Setting the maximum zone-centre phonon frequency without LO shift of WC (WC type) through the choice of shear strain between [1-100] and [11-20]

Question: at which shear strain between [1-100] and [11-20] does the maximum zone-centre phonon frequency without LO shift of WC (WC type) reach 626.26 cm⁻¹, within 0.60 cm⁻¹? We answer it with calculations using r2SCAN in the unnamed plane-wave code. The available settings are 0, +1.2, +2.4 and +3.6 %. There are no runs at any other setting.

Starting point: +1.2 %, which gives 621.89 cm⁻¹. Too low, and one run alone gives no direction. At 0 % the result is 617.85 cm⁻¹. A straight line through the last two runs reaches the target at about +2.5 %. The nearest available setting is +2.4 %, which gives 626.24 cm⁻¹. This lies within the tolerance of the target, and the search is done.